The task was to set the pressure so that HfCo2 (cubic Laves) had a density of 13.05 g/cm³, within 0.04 g/cm³. Calculations with PET-OMAD-S in UPET 0.3.1 answered it. The available settings were 0, 3, 6, 9 and 12 GPa. No others could be used.

The search began at 12 GPa, which gave 13.39 g/cm³. Pressure raises the density. The value so far was too high, so this fixed the side to search. We ran 6 GPa and obtained 13.04 g/cm³. That met the tolerance. The search was over after two runs. Interpolating between the runs, exactly 13.05 g/cm³ would have been reached at about 6.17 GPa.